**Selecting crystals of three elements by band gap**

This entry seeks, among 12 crystals of three elements, one with a band gap of 0.836 eV, within 0.100 eV. The band gap is calculated for one candidate at a time with PBEsol in GPAW. Relaxed structures served as input, obtained beforehand with PBE. The mean atomic mass of each candidate is already known:

```
candidate	structure	mean atomic mass (u)
Ga2Ni2Sn	P4/mbm	75.1
GeCO4	F-43m	24.8
KBiO2	C2/c	70.0
ZnSnO3	R3c	46.4
HfSi3O8	C2/m	32.6
Pd2SiGe	P2_1/m	78.4
GaNi2Bi	Pmn2_1	99.0
WGe2O6	C222	47.2
CsGeCl3	R3m	62.4
Pb2TeSe	P4/mmm	155.2
AuSbTe2	R3m	143.5
CoPt3Si4	Pm	94.6
```

Earlier results for crystals of three elements show that those with a higher mean atomic mass mostly have a smaller band gap. This guides the choice among the candidates. The search opens with HfSi3O8, whose band gap comes out as 3.321 eV. Too high a value calls for a higher mean atomic mass. The candidate GaNi2Bi, with 99.0 u, is calculated next and gives 0.000 eV. The last two points, taken on a straight line, suggest a mean atomic mass of about 82.3 u. The best remaining match is Pd2SiGe, with 78.4 u, and its result is 0.000 eV. The value is below the target. A candidate with a lower mean atomic mass, WGe2O6 at 47.2 u, gives 0.000 eV. Since the result falls short of the target, ZnSnO3 follows, its mean atomic mass being lower at 46.4 u. The result is 0.999 eV. No match was found. Judging by the results gathered and the rule used to steer the search, the expected mean atomic mass lies between 46.4 u and 47.2 u, but none of the candidates not yet tried falls within it. Of the crystals computed, ZnSnO3 came closest, at 0.999 eV.